**Setting the volume per atom of CdHgSeS (Ima2) by varying the biaxial strain in the (001) plane**

The task is to find the biaxial strain in the (001) plane that brings the volume per atom of CdHgSeS (Ima2) to 27.258 Å³, within 0.020 Å³. Each run is a calculation with PBEsol in CP2K 2026.2. Calculations are available only at the following settings: 0, +1, +2 and +3 %.

At +1 %, the starting point, the value is 27.371 Å³. The current value is too high. We recall that stretching a crystal usually gives it more volume. This points to 0 % as the next setting, and the calculation gives 27.248 Å³. The result is close enough to 27.258 Å³. The search is complete after two runs.